## Finding the pressure that gives LiPN2 (I-42d) a chosen band gap

The pressure is varied for LiPN2 (I-42d). The aim is a band gap of 3.429 eV, with a tolerance of 0.009 eV. SIESTA computes each run with PBEsol+D3. The geometry of each crystal was first relaxed with PBEsol. We can run the calculation at 0, 5, 10, 15 and 20 GPa, and at no other setting.

First run: at 0 GPa, the value is 3.567 eV. An extreme setting was tried first. The value there is too high. Only one direction is left open. Setting 10 GPa is run next. It yields 3.469 eV. Draw a straight line through the last two points. It meets the target near 14.1 GPa. At 15 GPa, the closest setting, we get 3.424 eV. 3.424 eV is close enough to 3.429 eV. The search ends at 15 GPa, after three runs.